**How strain along [001] under uniaxial stress controls the volume per atom of DyAs (rock salt)**

For DyAs (rock salt), the volume per atom depends on strain along [001] under uniaxial stress. Which value gives 24.009 Å³, within 0.050 Å³? PBEsol calculations in VASP decide. Each run must use one of the listed settings. These are -2.4, -1.2, 0, +1.2 and +2.4 %.

The search begins at 0 %, with a result of 23.503 Å³.

Here the result is too low. It is known that stretching a crystal usually gives it more volume. Following this, we try +2.4 %. It yields 24.003 Å³.

Close enough. The target of 24.009 Å³ is reached, and the search ends after two runs.